To find which of 10 crystals that contain aluminium has a minimum direct gap of 3.17 eV within 0.10 eV, I calculated the minimum direct gap for one candidate at a time with DSH in VASP. The crystal structures were relaxed beforehand with r2SCAN, not with the method used for these values.

For each candidate the mean atomic mass is already available:

```
candidate           mean atomic mass (u)
AlAgS2 (P6_3/mmc)                  49.74
Al2Cu2TeS3 (C2)                    50.60
AlAgSe2 (R-3m)                     73.20
AlAgSe2 (P6_3/mmc)                 73.20
GaAl3N4 (P3m1)                     25.84
LiAlO2 (P4_12_12)                  16.48
AlAgO2 (R-3m)                      41.71
AlP (P4_2/mnm)                     28.98
AlAgO2 (P6_3/mmc)                  41.71
Al3InN4 (P3m1)                     31.47
```

A rule of thumb from earlier work on crystals that contain aluminium: where the mean atomic mass is higher, the minimum direct gap is mostly smaller. This guides the choice here.

1. For LiAlO2, the first one tried, the minimum direct gap is 8.94 eV.
2. Too high. A higher mean atomic mass should help, so AlAgSe2 (R-3m) is next, with a mean atomic mass of 73.20 u, and it gives 2.33 eV.
3. The result is below the target, so I moved to a crystal with a lower mean atomic mass, namely Al2Cu2TeS3 (50.60 u). That gives 2.94 eV.
4. We are below the target, so I chose AlAgS2, which has a lower mean atomic mass (49.74 u). The calculation gives 3.18 eV.

So this crystal is the one, found after four runs.